In this example, the biaxial strain in the (001) plane is sought at which the mean nearest-neighbour distance of ScN (rock salt) reaches 2.224 Å, within 0.001 Å. The question is answered by calculations with PET-MAD-S 1.6 in UPET. Runs are restricted to a fixed set of settings, namely 0, +0.8, +1.6 and +2.4 %.

To begin with, a calculation is made at 0 %. It gives 2.239 Å. The search was started at an extreme setting, and the result came out too high. Only one direction is left open. With +0.8 %, the next run yields 2.231 Å. By a linear estimate through the last two points, about +1.50 % would be needed. The run is therefore made at +1.6 %, the nearest available setting, and gives 2.224 Å. The required accuracy has been reached, and the search is finished with three runs.

The runs are collected in the following table in the order in which they were carried out.

| strain (%) | mean nearest-neighbour distance (Å) |
|---|---|
| 0 | 2.239 |
| 0.8 | 2.231 |
| 1.6 | 2.224 |